Finding the pressure that gives Ni2SiGe (P2_1/m) the wanted volume per atom

Using VASP with PBE, I searched for the pressure at which the volume per atom of Ni2SiGe (P2_1/m) comes to 12.65 Å³, within 0.03 Å³. The runs are limited to the following settings: 0, 2, 4, 6 and 8 GPa.

Run 1 at 0 GPa comes out at 12.99 Å³. Pressure lowers the volume per atom. Given that the value is too high, 2 GPa is the sensible next setting, and it gives 12.82 Å³. A straight line through the last two runs reaches the target at about 4.0 GPa. The nearest available setting is 4 GPa, which gives 12.66 Å³. Close enough to the target of 12.65 Å³. Done after three runs.